The task is to determine the strain along [0001] under uniaxial stress at which the maximum zone-centre phonon frequency without LO shift of Pt (hcp) reaches 177.0 cm⁻¹, within 0.9 cm⁻¹. This is addressed by calculations with PBEsol in VASP 6.6.1. Only the following settings can be evaluated: -1.5, -0.75, 0, +0.75 and +1.5 %.

A first calculation at −0.75 % yields 186.5 cm⁻¹. The result lies above the target. To establish the direction, a second run is carried out at +0.75 %, which yields 177.3 cm⁻¹. This meets the tolerance, and the search is complete after two runs.